Which biaxial strain in the (0001) plane gives In2Ni3Pd (P-6m2) the wanted density

For In2Ni3Pd (P-6m2), the biaxial strain in the (0001) plane is varied until the density comes within 0.01 g/cm³ of 8.67 g/cm³. All runs use PET-OMat-S in UPET. The choice of setting is limited to -1.5, -1, -0.5 and 0 %.

Starting at −1.5 % gives a value of 8.73 g/cm³.

The value so far is too high. It is known that stretching a crystal usually lowers its density. The next setting is therefore −1 %. It gives 8.67 g/cm³.

That is within the allowed distance from 8.67 g/cm³. The search is complete.